# Finding the biaxial strain in the (11-20) plane that gives ZnCd7S8 (P3m1) the wanted mean nearest-neighbour distance

The question addressed here is at which biaxial strain in the (11-20) plane the mean nearest-neighbour distance of ZnCd7S8 (P3m1) reaches 2.4972 Å, within 0.0010 Å, and calculations with LAMMPS at the Stillinger-Weber level are used to answer it. It should be kept in mind that the available settings are limited to -0.8, 0, +0.8 and +1.6 %.

The opening run is made at 0 % and returns 2.4858 Å. The result so far was too low, and since stretching a crystal usually moves its atoms apart, the next run used +1.6 %, which gave 2.4970 Å. As this result falls within the tolerance around the target of 2.4972 Å, the search stopped at this point.